The strain along [1-100] under uniaxial stress that gives MoN (WC type) a chosen density

For MoN (WC type), the density depends on strain along [1-100] under uniaxial stress. The aim is a value of 9.10 g/cm³, within 0.01 g/cm³. The calculations are done with PET-MAD-S 1.6 in UPET. The settings at which a calculation may be performed are restricted to -2, -1, 0, +1 and +2 %.

At 0 %, the first run yields 9.04 g/cm³. So far the result was too low. It is known that stretching a crystal usually lowers its density. That pointed to -1 % as the next setting. The run gave 9.08 g/cm³. The direction was right. The step was too short. So -2 % is next, and it gives 9.13 g/cm³. The available settings cannot reach 9.10 g/cm³. The target lies between the results of the neighbours -2 % and -1 %. Each result is outside the tolerance. The nearer one belongs to -1 %: 9.08 g/cm³. On a straight line, the target would be reached at about -1.4 %.